# Finding the share of Si replaced by Ge that gives Si3N4 (P6_3/m) a wanted band gap

We want the band gap of Si3N4 (P6_3/m) to be 2.11 eV, within 0.10 eV, and vary the share of Si replaced by Ge to get there. The calculations use revPBE+D3(BJ) in CP2K. Only the following settings can be run: 0, 33.3, 50, 83.3 and 100 %.

At 50 % the result is 3.52 eV.

This is too high, and one run does not show which way to go, so a second run is made at 83.3 %. It gives 2.60 eV.

That moved toward the target without reaching it. Going further, to 100 %, gives 2.15 eV.

Since this lies within the tolerance, the setting is accepted and the search ends.